# Screening crystals that contain scandium for a target formation energy

Which of 11 crystals that contain scandium has a formation energy of −3.0166 eV/atom, within 0.1000 eV/atom? To find out, we calculate the formation energy for one candidate after another with PBE in VASP. For each candidate, the mean nearest-neighbour distance is known from earlier work, and the table below summarises it.

| candidate | structure | mean nearest-neighbour distance (Å) |
|---|---|---|
| ScAl2GaN4 | P3m1 | 1.9425 |
| Y3Sc4N7 | R-3m | 2.3262 |
| ScIn3O6 | Cm | 2.0929 |
| ScTaO4 | P-4m2 | 2.0241 |
| ScGaN2 | R-3m | 2.1885 |
| ScAl2BSb4 | P3m1 | 2.5672 |
| YSc2Al2N5 | Immm | 2.1467 |
| Sc5ZrN6 | C2/m | 2.2555 |
| YSc2GaN4 | P4mm | 2.1534 |
| ScIr6AsP3 | P-6 | 2.3387 |
| ScTaO4 | Pbcn | 1.9850 |

Earlier results for crystals that contain scandium show that those with a larger mean nearest-neighbour distance mostly have a higher formation energy, and this guides which candidate to try next.

A first calculation for Sc5ZrN6 gives a formation energy of −1.9315 eV/atom. The target lies below this value. The next crystal should have a smaller mean nearest-neighbour distance, and ScTaO4 (P-4m2), at 2.0241 Å, is chosen. Its result is −3.0486 eV/atom. Since the result agrees with the target value, −3.0166 eV/atom, within the tolerance, this is the crystal we wanted.